### Comparing crystals of space group P3m1 against a target Fermi velocity

The aim is to find, among 14 crystals of space group P3m1, a crystal with a Fermi velocity of 2.60 ×10⁵ m/s within 0.20 ×10⁵ m/s. Candidates are calculated one after another with PBEsol in the unnamed code. The table below lists the mean atomic mass of each candidate, which is already known.

| candidate | mean atomic mass (u) |
|---|---|
| AlCuAg2 | 76.6 |
| RuMoSiC | 59.3 |
| HfNbSi | 99.8 |
| CoCuAg | 76.8 |
| RhRu | 102.0 |
| NbCo2Cu | 68.6 |
| AuPdSiSb | 113.3 |
| Ti2AlRu | 55.9 |
| GaCuAg | 80.4 |
| HfMoSi | 100.8 |
| AlWAsC | 74.4 |
| WMoSiB | 79.7 |
| AlWN2 | 59.7 |
| CuAgIrRu | 116.2 |

Among crystals of space group P3m1, a higher mean atomic mass mostly goes with a higher Fermi velocity, according to earlier results. The search uses this to choose the next candidate. First in line is CoCuAg, with a calculated value of 3.69 ×10⁵ m/s. Too high. A lower mean atomic mass should help, so NbCo2Cu (68.6 u) comes next and yields 3.12 ×10⁵ m/s. A linear estimate based on the last two results points to a mean atomic mass of about 61.1 u, and AlWN2, the nearest remaining candidate at 59.7 u, yields 2.47 ×10⁵ m/s. That matches the target of 2.60 ×10⁵ m/s, so this is the crystal that was sought.